The aim is to find, among 12 crystals of three elements, a crystal whose volume per atom is 10.45 Å³ to within 0.70 Å³. Candidates were calculated one after another using PBE in VASP 6.6.1.

Each candidate is listed below together with its known mean atomic mass.

| candidate | structure | mean atomic mass (u) |
|---|---|---|
| La4HfO | P4/mmm | 125 |
| RbPd4N3 | Amm2 | 69 |
| HfSiF | P6_3mc | 75 |
| Al3BSb2 | P-3m1 | 56 |
| Mg2Te3O | P6mm | 75 |
| La3GaN4 | P3m1 | 68 |
| Mg3PbAs | Pm-3m | 71 |
| CrAu3P | Pm-3m | 135 |
| TaVN2 | P4/mmm | 65 |
| Zn2BeO3 | Cmc2_1 | 31 |
| TaBiO4 | Cmcm | 76 |
| Zr2NbC3 | Cmmm | 52 |

In earlier results for crystals of three elements, crystals with a higher mean atomic mass have mostly shown a larger volume per atom. This observation is used to choose among the candidates.

The value obtained for Mg3PbAs, the starting candidate, is 26.03 Å³.

The next candidate is Zn2BeO3, selected for its lower mean atomic mass of 31 u, since the previous value was too high. Its result is 10.24 Å³.

The result falls within the tolerance, so this crystal is the one that was looked for, and the search ends after two runs.